Using SIESTA 5.4.2 and revPBE, we sought the strain along [100] under uniaxial stress at which the volume per atom of ZrO2 (P4_2/nmc) comes to 11.873 Å³, with a tolerance of 0.006 Å³. The possible settings are -1, 0, +1 and +2 %, and no others.

At 0 %, the starting value is 11.786 Å³. So far the result is too low, and stretching a crystal usually gives it more volume. The search therefore moves to +2 %, with 11.871 Å³. The result is within tolerance, which ends the search after two runs.